For Zn3P2 (Pn-3m), the pressure giving a lattice parameter a of 5.49 Å, within 0.01 Å, is located through PET-OMAD-S calculations in UPET 0.3.1. Permitted settings for the runs are 0, 4, 8 and 12 GPa. Intermediate values are not available.

Run 1 is at 0 GPa: 5.62 Å.
The value is too high. Since pressure usually shortens the lattice parameters, the next run uses 4 GPa, which gives 5.54 Å.
A straight-line estimate gives about 6.5 GPa. The nearest setting, 8 GPa, yields 5.47 Å.
Look at 4 GPa and 8 GPa. No other setting lies between them. The target of 5.49 Å falls between their results. But both results miss the tolerance. So the search ends with 8 GPa as the closest, at 5.47 Å. Drawing a straight line between the two results gives about 6.9 GPa.